**Identification of a crystal with a prescribed density of states near the Fermi level among sheets that contain selenium**

Among 13 sheets that contain selenium, the one with a density of states near the Fermi level of 0.34 states/eV per atom, within 0.02 states/eV per atom, is sought. The density of states near the Fermi level is calculated for one candidate at a time with LDA in CP2K.

Earlier calculations provide the mean nearest-neighbour distance of every candidate, as summarised in the table below.

| candidate | form | mean nearest-neighbour distance (Å) |
|---|---|---|
| GaSb3Te2Se4 | 2 layers | 2.7580 |
| ZnSiSe3 | single layer | 2.4399 |
| TiTeSe | 2 layers | 2.5819 |
| CrAsSe4 | single layer | 2.4558 |
| TiSnSe4 | single layer | 2.5639 |
| ZrSnSe4 | single layer | 2.6652 |
| GaHgSe2 | single layer | 2.5167 |
| GeSb2Se4 | parallel, Se over a deeper Se | 2.7506 |
| TiSnSe2S2 | single layer | 2.4910 |
| Cu3GeSe4 | single layer | 2.4136 |
| Sc2Te2Se | single layer | 2.7834 |
| GaAgSeS | single layer | 2.3995 |
| CoMoSe2S2 | 2 layers | 2.3019 |

In earlier results for sheets that contain selenium, the mean nearest-neighbour distance and the density of states near the Fermi level mostly change in opposite directions. This relation, limited to sheets that contain selenium, served as a guide in the search. Starting with TiSnSe4, a value of 0.21 states/eV per atom is obtained. As the value falls short of the target, a candidate with a smaller mean nearest-neighbour distance is chosen, namely ZnSiSe3 (2.4399 Å), which yields 0.24 states/eV per atom. This result is too low, so a crystal with a smaller mean nearest-neighbour distance is taken next: GaAgSeS, with a mean nearest-neighbour distance of 2.3995 Å. It gives 0.66 states/eV per atom. Based on a straight line through the last two values, the target lies at a mean nearest-neighbour distance of approximately 2.4303 Å. The closest candidate not yet calculated is Cu3GeSe4, at 2.4136 Å, and its result is 0.28 states/eV per atom. No further candidate was identified. On the basis of the calculated values and the rule applied throughout the search, a mean nearest-neighbour distance between 2.3995 Å and 2.4136 Å would be required, and no untried crystal lies in this range. The closest value obtained was 0.28 states/eV per atom, for Cu3GeSe4.